# Searching films that contain titanium for a target work function

The question is which of 13 films that contain titanium has a work function of 4.336 eV, within 0.040 eV. We calculate the work function for one candidate at a time, with PBEsol in VASP 6.6.1. The table below lists the mean nearest-neighbour distance of each candidate, known from earlier calculations.

```
candidate,crystal structure,film,mean nearest-neighbour distance (Å)
TiZn(110),CsCl type,4.4 Å,2.59
Ti2N(100),rutile,12.3 Å,2.04
Ti5MoN6(100),C2/m,8.9 Å,2.04
HfTiSi3Ge(100),C2,4.3 Å,2.47
CeTiS2(11-20),R-3m,3.7 Å,2.44
Ti2AlCo2Ir(010),Amm2,3.8 Å,2.37
Ti2TaWN2(110),P4mm,8.6 Å,2.06
Hf2TiC3(001),Immm,4.8 Å,2.19
ZrTiSi2(100),–,"7 Å, Zr at the surface",2.66
TiAg3(111),Cu3Au type,9.4 Å,2.80
TiNbAl2Ru(110),I4mm,8.7 Å,2.59
TiGaSb(100),Fdd2,3.9 Å,2.61
Ti4CuAg(110),P4/mmm,4.1 Å,2.57
```

Previous results for films that contain titanium suggest a rule we can use here: a larger mean nearest-neighbour distance mostly comes with a larger work function. We pick candidates accordingly.

1. We begin with Ti2N(100). Result: 3.331 eV.
2. Too low. The next candidate should have a larger mean nearest-neighbour distance, so we take Ti4CuAg(110), whose mean nearest-neighbour distance is 2.57 Å. Result: 3.944 eV.
3. That is too low, so a crystal with a larger mean nearest-neighbour distance is next: TiAg3(111), with a mean nearest-neighbour distance of 2.80 Å. It gives 4.356 eV.

The search is complete: this is the crystal we were after, found after three runs.